Exercise: find the share of W replaced by Mo for which the band gap of WTeS (single layer) equals 1.109 eV to within 0.010 eV. We use PBE, as implemented in the unnamed code. Only the settings 0, 33.3, 66.7 and 100 % are available for the calculations.

At 100 %, the calculation gives 1.003 eV. A first result below the target at the outermost setting leaves only one direction open. The search therefore turns to 66.7 % and finds 1.010 eV.

The direction is correct. The step was too small, so we try 33.3 %. This gives 1.103 eV. The tolerance is met. The search took three runs.

Here are all the runs in a single table. The rows follow the sequence of the work.

```
share replaced (%),band gap (eV)
100,1.003
66.7,1.010
33.3,1.103
```